The strain along [001] under uniaxial stress at which MgTe (zinc blende) reaches a target birefringence

We look for the strain along [001] under uniaxial stress that brings the birefringence of MgTe (zinc blende) to 0.010 within 0.001, using r2SCAN in the unnamed plane-wave code. Only -1, 0, +1 and +2 % are available as settings for the runs.

At 0 %, the first calculation yields 0.000. That is too low, and one run does not show which way to go, so we try +2 %. It gives 0.010. With this run the target 0.010 is met within the tolerance. The search is complete after two runs.